# Which of the films that contain tantalum has the wanted surface energy

Our target is a surface energy of 0.6 J/m², with a tolerance of 0.1 J/m², somewhere among 14 films that contain tantalum. We calculate the candidates one by one with r2SCAN in the unnamed code.

We start from the mean nearest-neighbour distance of the candidates, taken from earlier calculations and collected in the table below.

```
candidate         crystal structure    film  mean nearest-neighbour distance (Å)
TiTaSi4(110)                   F222   8.3 Å                               2.5086
Ta2Ni3(110)                  P4/nmm   4.4 Å                               2.4102
Ta8W(100)                    I4/mmm   9.8 Å                               2.7480
ScHfTaO6(100)                P4_2nm   9.6 Å                               1.9517
Ta4WMo5(110)                 P4/mmm   6.8 Å                               2.7212
Ta2NbW5(100)                 I4/mmm   4.5 Å                               2.6383
Y4TaN5(110)                      I4  21.1 Å                               2.2192
Sr2TaGaO6(100)                 I4/m   5.5 Å                               1.9841
TaWN2(100)                     Imm2   5.8 Å                               2.0902
TaVO5(010)                   P2_1/m   5.6 Å                               1.7598
Ta3WMo2(010)                   Amm2   6.4 Å                               2.5723
Li2TaNbO6(11-20)                R-3   7.7 Å                               1.9178
Sc2Ta2GaAs(110)                F222   9.1 Å                               2.7281
TaAlCo2(110)                Heusler   4.2 Å                               2.4230
```

The search is guided by a trend seen in earlier results for films that contain tantalum. Those with a larger mean nearest-neighbour distance mostly also have a higher surface energy.

1. Our first calculation, for TaWN2(100), gives a surface energy of 2.6 J/m².
2. Too high, so we choose a smaller mean nearest-neighbour distance. The next candidate is TaVO5(010) (1.7598 Å), which gives 0.6 J/m².

This crystal therefore meets the target of 0.6 J/m², and the search is complete after two runs.